# Reaching a wanted volume per atom in GeSn2Pb3 (Imm2) by adjusting the biaxial strain in the (010) plane

Our aim is to find the biaxial strain in the (010) plane at which GeSn2Pb3 (Imm2) has a volume per atom of 37.17 Å³, within 0.07 Å³. To this end we carry out a series of MACE-MPA-0 calculations in MACE 0.3.16. In answering this, we are restricted to the settings at which a run can be made, namely 0, +1.5, +3 and +4.5 %.

Our first run is made at 0 % and returns 36.66 Å³. So far the result is too low. Physics tells us that stretching a crystal usually gives it more volume, and following that hint we move to +3 %, where the value comes out at 37.64 Å³. A linear estimate from the last two runs places the target near +1.6 %. The nearest setting we can use is +1.5 %, and there the calculation gives 37.14 Å³. Since this is within the tolerance of the target, the search ends at this point.